Ti (P6/mmm): the pressure that gives the wanted mean nearest-neighbour distance

The aim is a mean nearest-neighbour distance of 2.6568 Å for Ti (P6/mmm), within 0.0030 Å. The pressure required is searched for with PBEsol in VASP. No settings other than 0, 2, 4 and 8 GPa were considered in the runs.

Starting at 0 GPa, a value of 2.6698 Å is obtained. It is known that pressure usually brings the atoms closer together. As the current value is too high, 4 GPa is run next and gives 2.6422 Å. A straight line through the last two runs reaches the target at about 1.9 GPa. The nearest available setting, 2 GPa, gives 2.6556 Å. The target is thus met within the tolerance after three runs.